The task in this exercise is to find the share of Nb replaced by Ta that brings the Young's modulus of Nb3AsP2 (Cm) to 286.6 GPa, to within 1.0 GPa, using MACE-MPA-0 as implemented in MACE 0.3.16. Calculations are available only at the following settings: 33.3, 50, 83.3 and 100 %.

The first run, at 83.3 %, gives 311.2 GPa. One run cannot show whether to increase or decrease the setting, and the value is too high. At 50 % we obtain 296.3 GPa. The linear estimate from the last two runs is about 28 %. Taking the nearest setting, 33.3 %, we find 286.9 GPa. Here the result meets the target within the tolerance, and the search is complete after three runs.